Using VASP with r2SCAN, we search for the strain along [100] under uniaxial stress at which AlInSbAs (Pm) reaches a volume per atom of 28.91 Å³, within 0.02 Å³. Calculations are available only at the following settings: 0, +0.75, +1.5 and +2.25 %.

The first run, at 0 %, gives 28.78 Å³.

The value so far is too low. Since stretching a crystal usually gives it more volume, the next setting should lie on the side this indicates, so we try +0.75 %. It gives 28.90 Å³. This lies close enough to the target, and we stop here.